For WP2 (C2/m), I want to know at which pressure the mean nearest-neighbour distance equals 2.363 Å to within 0.001 Å. I run VASP with r2SCAN at a series of settings to find out. My runs are restricted to 0, 1.5, 3, 4.5 and 6 GPa.

My first calculation was at 0 GPa. The result is 2.384 Å.

The value so far was too high. Since pressure usually brings the atoms closer together, I moved to 3 GPa, on the side this points to, and obtained 2.373 Å.

A straight line through the last two runs reaches the target at about 5.7 GPa. The nearest available setting is 6 GPa, which gives 2.363 Å.

This result lies within the tolerance, and I ended the search at this point.

The table below lists all the runs I have described so far, in the order I made them.

```
pressure (GPa)  mean nearest-neighbour distance (Å)
0                                             2.384
3                                             2.373
6                                             2.363
```